Sought among 11 films that contain germanium: a minimum direct gap of 3.81 eV, within 0.10 eV. Candidates are calculated one at a time with r2SCAN in the unnamed code.

Earlier calculations give the mean nearest-neighbour distance of each candidate:

\begin{tabular}{lrrr}
\hline
candidate & crystal structure & film & mean nearest-neighbour distance (Å) \\
\hline
CaMgGe(110) & half-Heusler & 19.2 Å & 2.87 \\
ZrGeTe(100) & P4/nmm & 7.7 Å & 2.79 \\
Mg4SiGe(101) & P4/mmm & 14.5 Å & 2.72 \\
HfNiGe(110) & half-Heusler & 8.2 Å & 2.44 \\
BaLi2GeS4(100) & I-42m & 10.0 Å & 2.39 \\
ThGeO4(001) & I4\_1/a & 8.6 Å & 1.86 \\
SiGeO4(010) & P2\_1/c & 6.6 Å & 1.75 \\
ZnGeO3(10-11) & R-3 & 8.2 Å & 1.82 \\
MgGeN2(11-20) & P3m1 & 9.6 Å & 1.85 \\
CdGeAs2(110) & I-42d & 4.2 Å & 2.41 \\
Cu2GeSe3(010) & Cc & 17.9 Å & 2.38 \\
\hline
\end{tabular}

In earlier results for films that contain germanium, mean nearest-neighbour distances and minimum direct gaps mostly move in opposite directions: a larger mean nearest-neighbour distance usually means a smaller minimum direct gap. This guides the choice.

Starting with Mg4SiGe(101): minimum direct gap 0.71 eV. Below the target, so a smaller mean nearest-neighbour distance is tried next. MgGeN2(11-20), at 1.85 Å, gives 1.19 eV. Since the target is undershot, the next candidate is SiGeO4(010), whose mean nearest-neighbour distance is smaller at 1.75 Å, and it returns 3.83 eV. Close enough to 3.81 eV, so this is the crystal sought.